Runs with PBE in VASP are used to locate the biaxial strain in the (11-20) plane at which the Fermi velocity of HfWC2 (R-3m) equals 5.87 ×10⁵ m/s, within 0.01 ×10⁵ m/s. Only the following settings are open for runs: -1.2, 0, +1.2 and +2.4 %.

At 0 % the first run gives 6.06 ×10⁵ m/s. Result too high, direction unknown from one point. Run at +1.2 % gives 5.97 ×10⁵ m/s.

From a linear estimate through the last two points, the target lies at about +2.5 %. The nearest setting available is +2.4 %, which gives 5.87 ×10⁵ m/s. The target was 5.87 ×10⁵ m/s, and this result is within tolerance. Done.